### Mean nearest-neighbour distance of Al2SbAs (P-4m2) as a function of pressure

Using GPAW with r2SCAN, we search for the pressure that brings the mean nearest-neighbour distance of Al2SbAs (P-4m2) to 2.489 Å within 0.002 Å. Calculations are available only at 0, 1, 2, 3 and 4 GPa.

We begin at 0 GPa and obtain 2.536 Å. With the value too high, the next step follows from physics: pressure usually brings the atoms closer together. Hence 2 GPa, giving 2.511 Å. Linear estimation puts the target at about 3.8 GPa. The nearest setting available is 4 GPa, giving 2.489 Å. This meets the target of 2.489 Å within tolerance, ending the search after three runs.